**Setting the Debye temperature of CaSe (rock salt) by means of pressure**

The task is to find the pressure at which the Debye temperature of CaSe (rock salt) reaches 346.28 K, within 1.00 K. Calculations with PBEsol in VASP 6.6.1 answer this. Calculations are available only at 0, 1, 2 and 4 GPa.

The starting point is 0 GPa. There the value is 334.45 K.

A value that is too low came from the first run. That run used a setting at the end of the range. The remaining candidates all lie on one side. 2 GPa comes next. The result is 346.33 K.

The target of 346.28 K is reached within the tolerance. The search ends after two runs.

The runs interpolate to about 1.99 GPa for a value of exactly 346.28 K.